Can one of 11 crystals of space group R3m reach a volume per atom of 13.17 Å³? A match within 1.00 Å³ counts. We test candidates one after another with PBE+D3, run in GPAW.

The mean atomic mass of every candidate is already known. The table lists it.

<table>
<tr><th>candidate</th><th>mean atomic mass (u)</th></tr>
<tr><td>Zn2TeS</td><td>72.60</td></tr>
<tr><td>GaInP2</td><td>61.62</td></tr>
<tr><td>Mg2TeS</td><td>52.07</td></tr>
<tr><td>LiHO</td><td>7.98</td></tr>
<tr><td>InTe</td><td>121.21</td></tr>
<tr><td>AlBPN</td><td>20.69</td></tr>
<tr><td>CsGeBr3</td><td>89.05</td></tr>
<tr><td>GaInN2</td><td>53.14</td></tr>
<tr><td>GaBPN</td><td>31.38</td></tr>
<tr><td>Cd2TeS</td><td>96.12</td></tr>
<tr><td>GaAlAs2</td><td>61.64</td></tr>
</table>

The choice follows a trend seen in earlier results for crystals of space group R3m. In these crystals, the volume per atom mostly rises with the mean atomic mass. A higher mean atomic mass usually means a larger volume per atom.

1. First up is AlBPN, with a volume per atom of 11.52 Å³.
2. That is too low. So the next crystal should have a higher mean atomic mass. We pick GaBPN, with 31.38 u. It gives 12.06 Å³.
3. Draw a straight line through the last two points. It reaches the target at a mean atomic mass of roughly 53.35 u. GaInN2, at 53.14 u, is the closest match left. It gives 13.79 Å³.

That is close enough to 13.17 Å³. The search among the crystals ends here.